The task was to determine at which biaxial strain in the (010) plane ZnSe2C2 (Pc) has a strain normal to the plane of -0.68 % to within 0.20 %. I answered it with PBEsol runs in Quantum ESPRESSO. Only the settings -2.4, -1.2, +1.2 and +2.4 % are open to me for calculations.

I began with a run at -2.4 %, which gave 1.67 %.

The value so far is too high. Since a crystal that is stretched in a plane usually gets thinner across it, I moved to -1.2 %, which gave 0.84 %.

From a straight line through the last two runs I expected the target near +1.0 %. The run at +1.2 %, the nearest setting, gave -0.81 %.

With -0.81 % at +1.2 %, the target of -0.68 % is met after three runs.